This brief records a search among 11 crystals that contain gallium for a phonon-limited electron mobility at 300 K of 19469 cm²/(V s) (tolerance 500 cm²/(V s)). Each candidate is calculated in turn with VASP at the r2SCAN level. Mobilities combine HSE06 bands (VASP) with GGA electron–phonon couplings (Quantum ESPRESSO).

The effective electron mass of each candidate is known from earlier calculations and is listed below.

```
candidate,structure,electron mass (mₑ)
MgGaInO4,R3m,0.27
AlGa2P3,P3m1,0.38
AlGa2As3,P3m1,0.08
Sc2AlGaN4,P3m1,0.30
GaAgO2,R-3m,0.35
AlGa2Sb3,P3m1,0.04
Al2GaBiAs2,I-4m2,0.05
GaN,rock salt,0.24
Ga3SbAsP,Imm2,0.06
GaInP2,P-4m2,0.11
GaAlN2,Pmn2_1,0.25
```

Earlier results for crystals that contain gallium show that those with a larger effective electron mass mostly have a lower phonon-limited electron mobility at 300 K. This relation guides the choice of the next candidate.

The first result, for GaN, is 891 cm²/(V s). The value lies below the target. Moving to a smaller effective electron mass, the next choice is AlGa2Sb3 (effective electron mass: 0.04 mₑ), with the result 19674 cm²/(V s). With this result inside the tolerance, the crystal is identified and the search stops.